### A search over the strain along [010] under uniaxial stress for a wanted volume per atom of Zr3GeO8 (Pmmm)

Target: a volume per atom of 12.624 Å³ for Zr3GeO8 (Pmmm), within 0.010 Å³, reached by adjusting the strain along [010] under uniaxial stress. Method: PBE, in VASP. Calculations are available only at the following settings: 0, +1, +2 and +3 %.

Starting at +2 %, the result is 12.535 Å³. The value so far is too low. Since stretching a crystal usually gives it more volume, the next run moves to +3 %, which gives 12.627 Å³. The deviation from the target is now within the tolerance. The search therefore ends after two runs.